We seek the pressure at which SnS2 (CdI2 type) has a mean nearest-neighbour distance of 2.5537 Å, to within 0.0020 Å, and determine it with PBE+D3(BJ) calculations in GPAW 26.7.0. Calculations are available only at the following settings: 0, 1.5, 3, 4.5 and 6 GPa.

A first calculation at 0 GPa yields 2.5797 Å. It helps here to recall that pressure usually brings the atoms closer together. The value obtained so far is too high, so the next run uses 3 GPa, on the side this indicates, and yields 2.5614 Å.

The last two runs, joined by a straight line, point to roughly 4.3 GPa. At 4.5 GPa, the nearest available setting, the result is 2.5533 Å. The result meets the target of 2.5537 Å within the tolerance, which ends the search after three runs.